The task is to find the pressure that brings the mean nearest-neighbour distance of BaSrZr2O6 (P4/mmm) to 2.2366 Å, within 0.0010 Å. Each run is a calculation with r2SCAN in GPAW. Runs are possible at 0, 1.5, 3, 4.5 and 6 GPa, and at no other setting.

At 0 GPa, the starting point, the value is 2.2569 Å.

The current value is too high. We recall that pressure usually brings the atoms closer together. This points to 1.5 GPa as the next setting, and the calculation gives 2.2501 Å.

The last two runs define a straight line. It meets the target at roughly 4.5 GPa. The closest setting available is 4.5 GPa, with a result of 2.2373 Å.

The target of 2.2366 Å is thus met. The search required three runs.